# Searching crystals that contain cadmium for a wanted formation energy

The goal is to find, among 14 crystals that contain cadmium, one with a formation energy of -0.792 eV/atom to within 0.040 eV/atom. We compute the formation energy candidate by candidate, using PBE in the unnamed plane-wave code.

The table gives the mean atomic mass for all the candidates, known beforehand.

| candidate | mean atomic mass (u) |
|---|---|
| CaCdPF (P4/nmm) | 50.6 |
| CdCuSn2O6 (R3) | 50.9 |
| YCd4SbS4 (P4/mmm) | 78.9 |
| YCdPt2P (P4/nmm) | 124.5 |
| ZnCd2Ag (Heusler) | 99.5 |
| CdSnP2 (I-42d) | 73.3 |
| Mg3CdSeS3 (Amm2) | 45.1 |
| Cd4SeS3 (Amm2) | 78.1 |
| Cd2Sn2PbS5 (I4/mmm) | 83.0 |
| Cd3Hg3Te2SeS3 (P31m) | 114.1 |
| Cd3TeSeS (Cm) | 96.0 |
| Zn3Cd2O5 (Imm2) | 50.1 |
| YCd4SbSO3 (P4mm) | 74.0 |
| Mg3Cd2Te3Se2 (Cm) | 83.8 |

Because earlier results for crystals that contain cadmium show a higher mean atomic mass mostly paired with a higher formation energy, the mean atomic mass guides which candidate to try.

We start with Cd3Hg3Te2SeS3, whose formation energy comes out as -0.357 eV/atom.

The result exceeds the target, and the search turns to a lower mean atomic mass. The choice is Cd3TeSeS, at 96.0 u, which yields -0.561 eV/atom.

Taking a straight line through the last two results, the target lands at a mean atomic mass near 75.5 u, so we try YCd4SbSO3, at 74.0 u, and get -1.011 eV/atom.

A straight line through the last two results puts the target at a mean atomic mass of about 84.7 u. Of the candidates left, Mg3Cd2Te3Se2 is nearest, at 83.8 u, and gives -0.810 eV/atom.

Here we have it: this crystal is the one we wanted.